Which shear strain between [11-20] and [1-100] brings the mean nearest-neighbour distance of MoSeS (P-6m2) to 2.4506 Å within 0.0020 Å? PBE+D3(BJ) runs in the unnamed plane-wave code decide it. The settings are limited to 0, +2.25, +4.5 and +6.75 %.

First run at +2.25 %: 2.4556 Å. The value is above target. One run does not show which way to go, so 0 % is tried next, giving 2.4639 Å. A straight line through the last two runs reaches the target near +3.6 %. The nearest available setting is +4.5 %, which gives 2.4475 Å. The search ends with no setting in tolerance. The results for the neighbouring settings +2.25 % and +4.5 % bracket the target of 2.4506 Å. +4.5 % comes closest, at 2.4475 Å. Interpolating linearly between them gives about +3.6 %.